**Finding the pressure that gives Ta3AlCo8 (C2/m) a chosen lattice parameter c**

The aim is to find the pressure at which Ta3AlCo8 (C2/m) has a lattice parameter c of 6.895 Å, within 0.002 Å. The runs were made with EAM in LAMMPS 22 Jul 2025. Calculations can be run only at the settings 0, 1.5, 3 and 4.5 GPa, so the answer has to be taken from among these values.

The result of the first run, at 1.5 GPa, is 6.921 Å.

Here the value is too high, and pressure usually shortens the lattice parameters. This points to 4.5 GPa as the next setting, which yields 6.894 Å. Since this falls within the tolerance, the search is complete after two runs.